The search covers 9 crystals that contain cadmium, with an effective hole mass of 2.91 mₑ, within 0.07 mₑ, as the aim. One candidate at a time is calculated with rSCAN in VASP 6.6.1. The following table gives, for each candidate, the band gap obtained in earlier calculations.

```json
[
  {"candidate": "CdTe", "structure": "wurtzite", "band gap (eV)": 1.14},
  {"candidate": "CdGeO3", "structure": "R-3c", "band gap (eV)": 1.75},
  {"candidate": "CdTe2", "structure": "Pa-3", "band gap (eV)": 0.69},
  {"candidate": "MgCd2Te2S", "structure": "I-4m2", "band gap (eV)": 1.56},
  {"candidate": "BeCd2Te2S", "structure": "I-4m2", "band gap (eV)": 1.34},
  {"candidate": "Mg2ZnCdSeS3", "structure": "Amm2", "band gap (eV)": 2.10},
  {"candidate": "Cd5Se4S", "structure": "R3m", "band gap (eV)": 1.00},
  {"candidate": "MgCd4Se5", "structure": "I-4m2", "band gap (eV)": 1.33},
  {"candidate": "Cd2HgF6", "structure": "P-3m1", "band gap (eV)": 2.52}
]
```

The choice is guided by earlier results for crystals that contain cadmium, in which the effective hole mass is mostly larger where the band gap is larger.

For CdTe2, the first candidate, the effective hole mass comes out as 0.32 mₑ. Since the result is too low, Mg2ZnCdSeS3 is taken next, with its larger band gap of 2.10 eV. It gives 0.53 mₑ. The result is too low, which points to a larger band gap. The next candidate is therefore Cd2HgF6, with a band gap of 2.52 eV, and it gives 2.90 mₑ. This is the crystal in question, and no further candidates need be examined.